A value of the biaxial strain in the (100) plane is looked for at which the volume per atom of Ti4NiP (P4/mcc) lies within 0.020 Å³ of 14.326 Å³. The calculations are done in VASP 6.6.1 with PBEsol. Runs are restricted to a fixed set of settings, namely -1.5, -0.75, 0, +0.75 and +1.5 %.

At 0 %, the first run gives 14.290 Å³.
The result obtained so far is too low. This can be corrected by using the fact that stretching a crystal usually gives it more volume. On that basis +1.5 % is chosen, giving 14.488 Å³.
The target is enclosed by the results at 0 % and +1.5 %. For this reason +0.75 %, between them, is tried next. It gives 14.386 Å³.
No available setting gives a result within the tolerance. The target, 14.326 Å³, falls between the results of 0 % and +0.75 %, which are adjacent settings. Of these, 0 % comes closest, with 14.290 Å³. If a straight line is drawn between the two results, it meets the target at roughly +0.28 %.

The runs are collected in the following table in the order in which they were carried out.

```
strain (%)  volume per atom (Å³)
0                         14.290
1.5                       14.488
0.75                      14.386
```